### The volume per atom across crystals of space group R-3c and the choice of a candidate

The task is to identify, among 12 crystals of space group R-3c, a crystal whose volume per atom equals 9.465 Å³ within 0.300 Å³. Calculations are performed with SevenNet-l3i5 in SevenNet 0.13.0 for one candidate at a time. The candidates are listed below together with their mean atomic mass, which is known beforehand.

```
candidate  mean atomic mass (u)
YAlO3                     32.78
Ba4PtO6                   76.40
Sr3LiSbO6                 44.32
InF3                      42.95
LaAlO3                    42.78
Sr4PtO6                   58.32
TiBO3                     21.33
KBiO3                     59.21
Al2O3                     20.39
Zr3C2                     59.54
Ca4PtO6                   41.04
AgPO3                     37.37
```

Earlier results for crystals of space group R-3c show that those with a higher mean atomic mass mostly also have a larger volume per atom, and this guides the choice of the next candidate.

The search starts with Ba4PtO6, whose volume per atom is calculated to be 18.253 Å³.

This is too high, so the next candidate should have a lower mean atomic mass. We choose AgPO3, whose mean atomic mass is 37.37 u, and obtain 9.404 Å³.

That agrees with the target of 9.465 Å³ closely enough, so this is the crystal in question, and the search stops.